Matching a required formation energy within a set of crystals that contain copper

This record covers a search among 10 crystals that contain copper for a formation energy of -0.33 eV/atom within 0.03 eV/atom. The formation energy of each candidate was calculated individually, using r2SCAN in VASP 6.6.1. For all candidates, the mean atomic mass was available beforehand, as listed below.

```
candidate    structure  mean atomic mass (u)
LiNi3Cu3Sn        Amm2                 61.55
NiCu2Ag3Sb2        R3m                 94.11
MgCuSb        P6_3/mmc                 69.87
Cu2ZnSnS4         Ama2                 54.93
In4Cu3Sn          P4mm                 96.08
CoCu8           I4/mmm                 63.03
In3Cu3Sn2         P4mm                 96.56
Cu2HgSnSe3S         Cm                 89.42
Cu3SbS4          P-43m                 55.08
Al3NiCuRu         Amm2                 50.71
```

The candidates were ordered using a trend found in earlier results for crystals that contain copper: those with a higher mean atomic mass mostly had a higher formation energy.

1. The search started with LiNi3Cu3Sn, which gave -0.02 eV/atom.
2. Since the value exceeded the target, Al3NiCuRu was chosen for its lower mean atomic mass of 50.71 u. The result was -0.60 eV/atom.
3. A linear estimate from the last two results placed the target near a mean atomic mass of 55.76 u. The closest remaining candidate, Cu3SbS4 at 55.08 u, returned -0.32 eV/atom.

This crystal satisfied the criterion, and the search was closed.